At what share of Ga replaced by Al does the volume per atom of Ga3In2SbAs4 (Cm) reach 25.96 Å³ within 0.01 Å³? Runs with PBEsol in VASP settle this. Calculations are available only at 0, 33.3, 66.7 and 100 %, so the answer must be chosen from these settings.

A first calculation at 100 % yields 26.09 Å³. The value from the first run, made at a limiting setting, exceeds the target. The search therefore continues on the only side left, where 66.7 % gives 26.08 Å³. A further step in the same direction, to 33.3 %, gives 25.99 Å³, the last one having fallen short of the target. As the previous step helped but did not suffice, the setting is moved on to 0 %. The result is 25.96 Å³. This meets the target of 25.96 Å³ within the tolerance, and no further runs are needed.